## Dependence of the mean nearest-neighbour distance of In6As5P (Cm) on share of In replaced by Al

We sought the share of In replaced by Al at which the mean nearest-neighbour distance of In6As5P (Cm) reaches 2.452 Å within 0.005 Å, using PET-OMat-S calculations in UPET 0.3.1. Calculations are available only at the following settings: 0, 33.3, 66.7, 83.3 and 100 %.

At 66.7 %, the calculation gives 2.470 Å.

This is too high, and since the direction of change is not yet known, a second run was made at 33.3 %. It gives 2.510 Å.

A straight line through the last two runs reaches the target at about 82 %. The nearest available setting, 83.3 %, gives 2.455 Å.

This lies within the tolerance of the target value, and the search therefore stops here.